## Searching films that contain potassium for a target surface energy

Goal: among 11 films that contain potassium, one with a surface energy of 0.575 J/m², within 0.020 J/m². The surface energy is calculated per candidate with MACE-MPA-0 in MACE.

For each candidate the mean nearest-neighbour distance is already known from previous calculations, as shown below.

```
candidate	crystal structure	film	mean nearest-neighbour distance (Å)
RbKIBr(110)	P4/mmm	3.5 Å	3.530
Rb2KCrF6(110)	Fm-3m	9.5 Å	2.209
K2PtC2(11-20)	P-3m1	12.7 Å	2.078
KIn4(100)	I4/mmm	4.9 Å	3.164
KNi2Se2(100)	I4/mmm	5.8 Å	2.484
KTlO(010)	C2/m	7.2 Å	2.419
K4ZnSeC(11-20)	R3m	11.1 Å	2.613
K2Zn6O7(100)	P4_2/mnm	10.8 Å	2.048
KLaC2O6(010)	C2/m	5.0 Å	1.557
K2CdSiSe4(100)	I-4	11.3 Å	2.583
KEuAl2Au2(010)	Cm	7.3 Å	2.809
```

For films that contain potassium, earlier results link a larger mean nearest-neighbour distance to a lower surface energy in most cases. The choice of candidates follows this rule.

1. The first candidate is KIn4(100). Its surface energy comes out as 0.372 J/m².
2. Since the value is below the target, the next choice is K2CdSiSe4(100), whose mean nearest-neighbour distance is smaller at 2.583 Å. The result is 0.199 J/m².
3. Against expectation, K2CdSiSe4(100) moved the result away from the target. The mean nearest-neighbour distance alone does not decide, and the search continues. We need a higher value and therefore a smaller mean nearest-neighbour distance. The next candidate, KLaC2O6(010) (1.557 Å), yields 0.693 J/m².
4. This is too high, so the next candidate has a larger mean nearest-neighbour distance: K2Zn6O7(100), with 2.048 Å. It gives 0.565 J/m².

This is the crystal the search was looking for.